### A wanted minimum direct gap within a set of crystals of three elements

The task is to find, among 13 crystals of three elements, one whose minimum direct gap is 4.047 eV to within 0.200 eV. Each candidate is calculated in turn with LAK in VASP 6.6.1. Before these calculations, the structures had been relaxed with r2SCAN, which is not the method used for the values here. The table below lists the mean atomic mass of each candidate, which is already known.

| candidate | mean atomic mass (u) |
|---|---|
| Cd4HgTe5 (I-4) | 128.82 |
| Si5GeN8 (Cc) | 23.22 |
| CrMoO6 (Amm2) | 30.49 |
| AlGa4Sb5 (R3m) | 91.47 |
| ZrHfO4 (C2/m) | 55.62 |
| NaSbO3 (Cmcm) | 38.55 |
| Ga8As5P3 (P2) | 64.08 |
| K2SnF6 (P-3m1) | 34.54 |
| HfGeO4 (Cmmm) | 52.52 |
| WMoO6 (Cmmm) | 46.97 |
| ScGaN2 (P3m1) | 35.67 |
| NbInO4 (P2/c) | 45.29 |
| Mg3Al2S6 (R3) | 29.02 |

We can use what is known about crystals of three elements. In earlier results, those with a higher mean atomic mass mostly had a smaller minimum direct gap, and we choose the next candidate accordingly. We start with Ga8As5P3. Its minimum direct gap is 1.946 eV. That is too low, so we turn to a crystal with a lower mean atomic mass: CrMoO6, with 30.49 u. It gives 2.166 eV. Too low. We therefore choose Si5GeN8, with a lower mean atomic mass of 23.22 u, and obtain 5.296 eV. From the last two results, a straight line suggests a mean atomic mass of roughly 26.12 u. Among the candidates still open, Mg3Al2S6 is closest with 29.02 u. It gives 3.966 eV. So this crystal fits the target within the tolerance, and we stop here.